# Finding the pressure at which ScAl2InO6 (P-3m1) reaches a given minimum direct gap

To find the pressure that gives ScAl2InO6 (P-3m1) a minimum direct gap of 3.194 eV within 0.020 eV, I ran PBEsol calculations in SIESTA. The available settings for runs are 0, 3, 6 and 9 GPa, and no others.

Run one, at 0 GPa: 2.999 eV. With the first run at the limit of the range giving a value that was too low, every remaining setting lies on one side of it. Next in line was 6 GPa, which gave 3.202 eV. This meets the target of 3.194 eV within the tolerance, and the search stops after two runs. Between the runs, interpolation gives 3.194 eV at about 5.76 GPa.